**Li2SnPb (P4/mmm): adjusting the strain along [110] under uniaxial stress to obtain a set density**

The aim of this part was to find the strain along [110] under uniaxial stress at which the density of Li2SnPb (P4/mmm) reached 6.43 g/cm³, within 0.01 g/cm³. To answer this, calculations were run with PBE in GPAW. Runs were possible only at the settings -3, -1.5, 0, +1.5 and +3 %, so the calculations were limited to these values.

I started at -1.5 %, which gave 6.58 g/cm³.

At this point the value was too high. From physics, stretching a crystal usually lowers its density. Following this, +1.5 % was run next and gave 6.48 g/cm³.

A straight line through the last two runs reached the target at about +3.0 %. The nearest available setting was +3 %, which gave 6.43 g/cm³.

Since this lay within the tolerance, no further runs were needed, and three runs had been made in total.